The question is which of 13 crystals of space group P3m1 that contain phosphorus has a volume per atom of 24.3 Å³, within 0.3 Å³. The volume per atom is calculated with WC in GPAW, one candidate at a time.

Known mean atomic masses of the candidates:

| candidate | mean atomic mass (u) |
|---|---|
| ScInPN | 51.2 |
| AlGa2SbP2 | 58.4 |
| GaBPN | 31.4 |
| Ga3AsP2 | 57.7 |
| Ga6AsP5 | 54.0 |
| GaInAsP | 72.6 |
| GaInSbP | 84.3 |
| GaBP2 | 35.6 |
| InBP2 | 46.9 |
| Ga3P2N | 47.5 |
| OsPbAsP | 125.8 |
| IrPbAsP | 126.3 |
| Al3As2P | 43.6 |

Earlier results cover crystals of space group P3m1 that contain phosphorus. Within this group, the volume per atom is mostly larger when the mean atomic mass is higher. This trend guides the next choice. First, AlGa2SbP2 is tried. Its volume per atom is 23.1 Å³. The last result is too low. A crystal with a higher mean atomic mass is next. This is GaInAsP, with a mean atomic mass of 72.6 u. It gives 24.2 Å³. The tolerance is met. This crystal is the result of the search.